The question here is which of 10 crystals of space group P-4m2 that contain selenium has an effective electron mass of 0.11 mₑ, within 0.01 mₑ. The effective electron mass is calculated one candidate at a time with r2SCAN in the unnamed code. The table below gives the band gap of the candidates, as obtained in earlier calculations.

| candidate | band gap (eV) |
|---|---|
| ZnCdSe2 | 1.3 |
| Ba2CdSe2F2 | 2.4 |
| Al3AuAs2Se2 | 1.0 |
| Sr2CdSe2F2 | 2.4 |
| Cd2TeSe | 0.9 |
| Ga3CuAs2Se2 | 0.3 |
| MgCdSe2 | 2.0 |
| Ga3CuP2Se2 | 0.8 |
| Ca2CdSe2F2 | 2.5 |
| Zr2HfTiSe8 | 0.3 |

The choice of candidates is guided by earlier results for crystals of space group P-4m2 that contain selenium, in which a larger band gap mostly came with a larger effective electron mass.

Starting with Sr2CdSe2F2, we obtain an effective electron mass of 0.30 mₑ.

This is too high, so a crystal with a smaller band gap is next: Ga3CuP2Se2, whose band gap is 0.8 eV. It gives 0.11 mₑ.

Since this is within the tolerance of the target, no further crystals need to be examined.